Matching a wanted formation energy within crystals that contain aluminium

Target: formation energy of -0.123 eV/atom ± 0.030 eV/atom among 10 crystals that contain aluminium. Candidates are calculated one by one with PBE in VASP 6.6.1. The candidates and their mean nearest-neighbour distances, as found in earlier calculations, are as follows.

```json
[
  {"candidate": "Al2GaInO6", "structure": "P-6m2", "mean nearest-neighbour distance (Å)": 1.9945},
  {"candidate": "Sc2AlAs3", "structure": "Immm", "mean nearest-neighbour distance (Å)": 2.6779},
  {"candidate": "TiAl5", "structure": "C2/m", "mean nearest-neighbour distance (Å)": 2.8071},
  {"candidate": "Al3InAg4", "structure": "P-6m2", "mean nearest-neighbour distance (Å)": 2.8332},
  {"candidate": "Al2SeS", "structure": "Pmn2_1", "mean nearest-neighbour distance (Å)": 2.3836},
  {"candidate": "Al8Sb3P2N3", "structure": "P3m1", "mean nearest-neighbour distance (Å)": 2.2520},
  {"candidate": "Li2Al4NiPt", "structure": "R-3m", "mean nearest-neighbour distance (Å)": 2.5512},
  {"candidate": "GaAlAs2", "structure": "P4/mmm", "mean nearest-neighbour distance (Å)": 2.6719},
  {"candidate": "AlCu4Si", "structure": "P-6m2", "mean nearest-neighbour distance (Å)": 2.4494},
  {"candidate": "AlGa3In2Sb6", "structure": "P3m1", "mean nearest-neighbour distance (Å)": 2.7200}
]
```

Earlier results for crystals that contain aluminium show that those with a larger mean nearest-neighbour distance mostly have a higher formation energy. This guides the choice of the next candidate.

Run 1, Al8Sb3P2N3: -0.279 eV/atom. Too low, so a crystal with a larger mean nearest-neighbour distance is next: Al2SeS (mean nearest-neighbour distance 2.3836 Å). It gives -0.736 eV/atom. The rule of thumb fails for Al2SeS: its result moved away from the target. So mean nearest-neighbour distance is not the only factor. The search goes on. To bring the value up, GaAlAs2 is chosen for its larger mean nearest-neighbour distance (2.6719 Å). Result: -0.111 eV/atom. This crystal is the one that was looked for, and the search ends.